# Searching among crystals of space group C2/m for a given effective electron mass

The task was to find which of 10 crystals of space group C2/m had an effective electron mass of 0.523 mₑ, within 0.030 mₑ. The effective electron mass was calculated with PBEsol in VASP 6.6.1 for one candidate at a time.

From earlier calculations, the band gap of every candidate was already known. These values are listed below.

| candidate | band gap (eV) |
|---|---|
| Y3Al4N7 | 1.116 |
| Mg2CdC3N6 | 2.847 |
| LiGaSiO4 | 3.537 |
| Sc2Si2O7 | 4.392 |
| LuYSi2O7 | 4.699 |
| HfGe3O8 | 1.965 |
| Sc2Ge2O7 | 4.315 |
| Na3GaO3 | 2.374 |
| Mg2ZnCdSe2S2 | 0.543 |
| Sc2Sn2O7 | 2.796 |

Earlier results showed a trend for crystals of space group C2/m: those with a larger band gap mostly had a larger effective electron mass. This guided which candidate was tried. The first calculation was for Na3GaO3, and the result was 0.360 mₑ. To bring the value up, a candidate with a larger band gap was needed. The choice was Mg2CdC3N6, at 2.847 eV, and its result was 1.047 mₑ. A linear estimate based on the last two results gave a band gap of about 2.486 eV. The closest remaining candidate, Sc2Sn2O7 at 2.796 eV, gave 0.472 mₑ. In total, three runs were made. Judging from the results and the rule used for the search, the band gap of the wanted crystal was expected to lie between 2.796 eV and 2.847 eV. None of the remaining candidates had a band gap in this range, so the search ended there. The closest value had been 0.472 mₑ, obtained for Sc2Sn2O7.